My aim was a crystal with a density of states near the Fermi level of 0.46 states/eV per atom, within 0.03 states/eV per atom, chosen from 10 crystals of space group P2/m. I calculated each candidate's density of states near the Fermi level in turn with revPBE in SIESTA 5.4.2. The mean atomic mass is already known for all candidates, as listed here:

| candidate | mean atomic mass (u) |
|---|---|
| Ti4HCl | 38 |
| NbVMo2 | 84 |
| Ti4Si3Ge | 44 |
| TaWMo2 | 139 |
| Ni4HCl | 45 |
| NbWMo2 | 117 |
| HfWMo2N4 | 76 |
| TiNbMo2 | 83 |
| TaNbMo2 | 116 |
| ScVMo2 | 72 |

For crystals of space group P2/m, earlier results show a clear tendency: a higher mean atomic mass mostly comes with a lower density of states near the Fermi level. I let this guide the choice.

The first candidate is Ti4Si3Ge, and its density of states near the Fermi level comes out as 0.56 states/eV per atom. That is too high, so next comes a crystal with a higher mean atomic mass: Ni4HCl, with 45 u. It gives 1.17 states/eV per atom. That step with Ni4HCl took me further from the target, which shows that the mean atomic mass is not everything. The search goes on. Since the value is too high, I chose NbWMo2, with a mean atomic mass of 117 u, which is higher. The result is 0.46 states/eV per atom. This is the crystal I was looking for, and the search ends after three runs.